### A search among crystals that contain magnesium for a chosen Debye temperature

To find a crystal among 12 crystals that contain magnesium with a Debye temperature of 564 K, within 20 K, the candidates were calculated one by one with PBE, using the unnamed plane-wave code.

Before the search, the volume per atom of every candidate was available from earlier work, and these values were tabulated as follows.

| candidate | structure | volume per atom (Å³) |
|---|---|---|
| MgScTlAg | F-43m | 21.1 |
| Mg2TiGeO6 | R3 | 10.3 |
| Mg3CuO4 | P2/m | 9.6 |
| Mg2SnO4 | Imma | 12.0 |
| MgMnTe2 | P-4m2 | 32.6 |
| MgHfAl2O6 | P4/mmm | 9.7 |
| Mg4Si3SnN8 | P3m1 | 11.8 |
| Mg2SiSnO6 | R3 | 10.3 |
| Mg6TeSe4S | P3m1 | 27.4 |
| Mg3Zn3N4 | P2/m | 12.4 |
| MgAu2SiS4 | Pmn2_1 | 23.4 |
| Mg2Zn3CdO6 | C2 | 12.9 |

Among crystals that contain magnesium, earlier results had shown that a larger volume per atom was mostly accompanied by a lower Debye temperature. I used this to choose the next candidate. For the first candidate, MgHfAl2O6, the calculation gave a Debye temperature of 675 K. This was too high, so a crystal with a larger volume per atom was tried next: Mg2Zn3CdO6, with a volume per atom of 12.9 Å³. It gave 397 K. The value fell short of the target, and Mg2SiSnO6, whose volume per atom of 10.3 Å³ was smaller, was calculated next. It gave 660 K. A straight line through the last two results gave about 11.2 Å³ for the volume per atom at the target. The candidate left closest to this was Mg4Si3SnN8, at 11.8 Å³, and it gave 649 K. The result was too high. A candidate with a larger volume per atom was therefore chosen, Mg3Zn3N4 at 12.4 Å³, and it gave 439 K. As the result lay below the target, Mg2SnO4 was taken next for its smaller volume per atom of 12.0 Å³, and it gave 556 K. This crystal therefore matched the target of 564 K, and the search was complete after six runs.